A search over the thickness of a film with (11-20) faces for a wanted minimum direct gap of Na3Li3Sb2 (P3m1)

We look for the thickness of a film with (11-20) faces that brings the minimum direct gap of Na3Li3Sb2 (P3m1) to 0.424 eV within 0.020 eV, calculating with PBE in GPAW. We can perform runs at 5.1, 7.6, 10.1 and 12.7 Å, but at no other settings.

Starting at 12.7 Å, the result is 0.756 eV.

The value obtained at the extreme setting used first is too high. This leaves only the settings on one side to be examined, beginning with 7.6 Å, for which the calculation gives 0.671 eV.

The change was in the right sense but too small. A run further along, at 5.1 Å, returns 0.432 eV.

This is within tolerance: 5.1 Å gives 0.432 eV, close enough to 0.424 eV. That concludes the search after three runs.